Searching crystals of space group Cm that contain selenium for a given density

Which of these 10 crystals of space group Cm that contain selenium has a density of 7.02 g/cm³, within 0.09 g/cm³? We find out by calculating density for one candidate after another with MACE-MPA-0+D3(BJ) in MACE.

We start from the mean atomic mass of each candidate, which is already known:

```
candidate,mean atomic mass (u)
Cd4TeSe2S,96
In6Se5S,93
In3Sb3Te8Se,121
Al6Se5S,49
Bi3Sb3Te5Se4,130
Mg3Cd3Te5Se,94
Mo3Se2S4,64
W2TeSe2S,114
Ga6Se5S,70
HfSeS,97
```

Looking at earlier results for crystals of space group Cm that contain selenium, we see that a higher mean atomic mass usually comes with a higher density. That tells us where to look.

The first candidate is Al6Se5S, which gives 3.36 g/cm³.

Too low. Next is W2TeSe2S, whose mean atomic mass is higher at 114 u, and it gives 8.95 g/cm³.

The linear estimate from the last two results says mean atomic mass should be about 92 u. We take In6Se5S, with 93 u, the closest left, and get 5.20 g/cm³.

Fitting a straight line through the last two results, we'd want a mean atomic mass of roughly 103 u. HfSeS comes closest among the rest at 97 u. It gives 7.07 g/cm³.

That's within the tolerance of the target, so we have found our crystal.